# A crystal with the wanted maximum zone-centre phonon frequency without LO shift among crystals that contain sodium

Task: among 11 crystals that contain sodium, locate one whose maximum zone-centre phonon frequency without LO shift lies within 20 cm⁻¹ of 718 cm⁻¹. Each candidate gets its own PBE calculation in VASP 6.6.1.

Below, the table gives each candidate with its volume per atom from earlier calculations.

```
candidate,structure,volume per atom (Å³)
CsNaS,P4/nmm,31.10
Na2TiCl6,Fm-3m,25.44
NaLiNb2S6,R3,20.98
NaAuTe,P4/nmm,25.86
NaAg2,P6/mmm,20.44
NaI,rock salt,34.82
NaLiS,P6_3/mmc,18.05
BaNaTiBiO6,F-43m,13.77
NaLiSi2,Imm2,26.51
NaTaO3,Amm2,12.63
KNaNbSbO6,F-43m,12.72
```

Among crystals that contain sodium, a larger volume per atom mostly goes with a lower maximum zone-centre phonon frequency without LO shift, according to earlier results. The search uses this to pick candidates. The calculation for NaLiNb2S6, our first pick, gives 443 cm⁻¹. That is too low, so we move to a crystal with a smaller volume per atom: KNaNbSbO6, at 12.72 Å³. It gives 850 cm⁻¹. From the last two results, a straight line places the target at a volume per atom of about 15.40 Å³. BaNaTiBiO6, with 13.77 Å³, lies closest and yields 722 cm⁻¹. This is the crystal we want, and the search ends.